### Hf3TeS5 (single layer): reaching a target band gap by varying the biaxial strain in its plane

This entry searches for the biaxial strain in its plane at which Hf3TeS5 (single layer) has a band gap of 2.128 eV, within 0.030 eV. All runs use HSE06@PBE in GPAW. Before these calculations, all structures had been relaxed with PBE. Runs are available only at 0, +1.5, +3 and +6 %.

The first run is at +6 %. It gives 2.437 eV.

Since the first value was too high and came from an end setting, the search can only move one way. It moves to +3 %, which gives 2.135 eV.

That is close enough to 2.128 eV. Search done after two runs.